We sought the biaxial strain in the (100) plane at which AlGa2As2P (I-4m2) had a volume per atom of 21.515 Å³, within 0.050 Å³, and answered the question with PET-OMAD-S in UPET. No settings other than -3.6, -2.4, -1.2 and 0 % could be used for the runs.

At 0 %, the first calculation yielded 21.878 Å³. The value obtained so far was too high. Since stretching a crystal usually gives it more volume, the next run used -1.2 %, which gave 21.523 Å³. Since the value was within the tolerance, the search concluded, having required two runs in all.